Which of 10 films with (11-20) faces reaches a surface energy of 0.93 J/m², within 0.06 J/m²? To answer this, I computed the surface energy of one candidate at a time with r2SCAN in VASP. The following table gives the previously calculated mean nearest-neighbour distance for each candidate.

| candidate | crystal structure | film | mean nearest-neighbour distance (Å) |
|---|---|---|---|
| CoPtO2(11-20) | R-3m | 8.4 Å | 1.908 |
| In2TeSe(11-20) | R-3m | 8.5 Å | 2.869 |
| HgCdTe2(11-20) | P3m1 | 6.9 Å | 2.787 |
| CoNiSi4(11-20) | R-3m | 3.8 Å | 2.275 |
| MgPbSe2(11-20) | R-3m | 6.1 Å | 2.718 |
| ScCuTe2(11-20) | P3m1 | 4.2 Å | 2.617 |
| NaCrSe2(11-20) | R-3m | 5.5 Å | 2.586 |
| Cu2Ag(11-20) | P-3m1 | 5.4 Å | 2.483 |
| InAlN2(11-20) | R3m | 5.0 Å | 1.891 |
| AlGa4As5(11-20) | R3m | 4.0 Å | 2.389 |

For films with (11-20) faces, previous results indicate that the surface energy is mostly lower when the mean nearest-neighbour distance is larger. This guided my selection.

I began with In2TeSe(11-20) and found a surface energy of 0.26 J/m². The value falls short of the target. I therefore chose a candidate with a smaller mean nearest-neighbour distance, namely Cu2Ag(11-20) (2.483 Å), and obtained 1.29 J/m². A straight line through the last two results puts the target at a mean nearest-neighbour distance of about 2.618 Å. Of the remaining candidates, ScCuTe2(11-20) comes closest, at 2.617 Å, and it gave 0.35 J/m². A linear estimate from the last two results places the target near a mean nearest-neighbour distance of 2.534 Å. The nearest remaining candidate is NaCrSe2(11-20), with 2.586 Å, which gave 0.80 J/m². The search did not yield a crystal with the target value of 0.93 J/m². From the trend in my results and the rule I followed, the mean nearest-neighbour distance of such a crystal should lie between 2.483 Å and 2.586 Å, but no candidate that I have not yet computed falls there. The closest was NaCrSe2(11-20), with 0.80 J/m².